## Finding the right strain along [0001] under uniaxial stress for a chosen density in MgSnO3 (R3c)

For MgSnO3 (R3c), the aim is a density of 5.567 g/cm³, within 0.004 g/cm³. The question is what strain along [0001] under uniaxial stress gets there, and PET-OMat-S calculations in UPET answer it. The search is confined to -3, -2, -1 and 0 %, as these are the only settings at which runs can be made.

The first run, at 0 %, gives 5.480 g/cm³.
It is well established that stretching a crystal usually lowers its density. Given that the current value is too low, −1 % is the natural next choice, and it yields 5.507 g/cm³.
Going by a straight line through the last two runs, the target should be near −3.2 %. The nearest setting, −3 %, produces 5.565 g/cm³.
With that, the target of 5.567 g/cm³ is met within the tolerance after three runs.